In this exercise, we search 11 crystals that contain aluminium for one with a transverse speed of sound of 3.13 km/s, to within 0.10 km/s. Each candidate is calculated separately with PET-OMAD-S in UPET. From earlier calculations we already know the mean nearest-neighbour distance of every candidate. Here they are:

```
candidate	mean nearest-neighbour distance (Å)
TiAl3N4 (Pm-3m)	2.0494
TiAl2Ru3 (P-3m1)	2.5850
TiNbAlC (P3m1)	2.3079
Al5AsP4 (I-4m2)	2.3807
Al3Cu (P4/mmm)	2.6422
Al4As3P (R3m)	2.4220
TiAlW2 (P4/mmm)	2.6828
AlGa3Sb4 (P-43m)	2.6494
AlN (wurtzite)	1.8918
Al2CuAg (Cm)	2.6416
Al5Ga2As6P (Cm)	2.4310
```

Earlier results tell us something useful here: among crystals that contain aluminium, the transverse speed of sound is mostly lower when the mean nearest-neighbour distance is larger. The choice of candidates follows this trend.

The first candidate is Al5AsP4, and its transverse speed of sound comes out as 3.94 km/s. The result is above the target. We therefore pick a crystal with a larger mean nearest-neighbour distance, Al5Ga2As6P (2.4310 Å), and get 3.05 km/s. We are within the tolerance now, so the search stops here with this crystal after two runs.